**Finding a crystal with a chosen volume per atom among crystals that contain nickel**

We have 12 crystals that contain nickel and want the one whose volume per atom is 11.943 Å³, give or take 0.090 Å³. Each candidate is calculated separately with CHGNet 0.3.0 in the chgnet package. The mean atomic mass is already known for every candidate, as listed below.

\begin{tabular}{lr}
\hline
candidate & mean atomic mass (u) \\
\hline
MnFeNi3Pd3 (Pmmm) & 76 \\
Al3CoNi2 (P4/mmm) & 43 \\
NiPd (R-3m) & 83 \\
ZrTiCoNiO6 (R3) & 35 \\
MnCoNi2 (Pmmm) & 58 \\
Mn2CoNi (P4/mmm) & 57 \\
ScNiP (half-Heusler) & 45 \\
CoNiRu (P2\_1/m) & 73 \\
FeNi (P2/m) & 57 \\
NiRu3 (Pmm2) & 90 \\
Cr3NiO6 (R3) & 31 \\
La2NiHgO6 (R-3) & 63 \\
\hline
\end{tabular}

Among crystals that contain nickel, a higher mean atomic mass has mostly gone together with a larger volume per atom in earlier results, and we can use that to pick candidates.

First up is MnFeNi3Pd3, with a volume per atom of 13.059 Å³. That is too high, so the next candidate should have a lower mean atomic mass: La2NiHgO6, with 63 u. It gives 13.222 Å³. So La2NiHgO6 didn't follow the trend. Its result is further off, and the mean atomic mass is evidently not all that counts. To bring the value down, the next candidate needs a lower mean atomic mass. That is ScNiP, with 45 u, which gives 15.300 Å³. The result for ScNiP moved away from the target. The mean atomic mass is a guide here, not the whole story. We are above the target, so I chose Cr3NiO6, which has a lower mean atomic mass (31 u). The calculation gives 10.097 Å³. Drawing a straight line through the last two points, the target sits near a mean atomic mass of 36 u. The closest remaining crystal is ZrTiCoNiO6, at 35 u, which gives 11.143 Å³. A straight line through the last two results puts the target at a mean atomic mass of about 38 u. Of the remaining candidates, Al3CoNi2 comes nearest (43 u), and it gives 11.882 Å³. So this crystal is the one, found after six runs.